What we set out to find was the share of Ti replaced by Zr that brought the lattice parameter c of TiB2 (P6/mmm) to 3.179 Å within 0.020 Å, using PBEsol calculations in Quantum ESPRESSO. Only the settings 0, 33.3, 66.7 and 100 % are admissible for the calculations.

Our first try was at 33.3 %, which came out at 3.314 Å. That was too high, and from one run we could not tell which way to move, so we ran a second one at 0 %. It gave 3.184 Å. This was close enough to 3.179 Å, so no further runs were needed.